Finding the biaxial strain in the (110) plane that sets the band gap of SiC (zinc blende)

The aim is to find the biaxial strain in the (110) plane at which SiC (zinc blende) has a band gap of 1.675 eV within 0.006 eV, using r2SCAN calculations in the unnamed plane-wave code. Runs are available only at 0, +0.5, +1 and +1.5 %.

At 0 %, the starting point, the result is 1.713 eV.

A run at one limit of the range gave a value that is too high. The search can only move inward from there. Next comes +1 %, with a result of 1.631 eV.

A straight line through the last two runs reaches the target at about +0.46 %. The nearest available setting, +0.5 %, gives 1.672 eV.

The value falls inside the tolerance, and the search ends here.

For reference, the runs are listed below in the order performed.

\begin{tabular}{lr}
\hline
strain (\%) & band gap (eV) \\
\hline
0 & 1.713 \\
1 & 1.631 \\
0.5 & 1.672 \\
\hline
\end{tabular}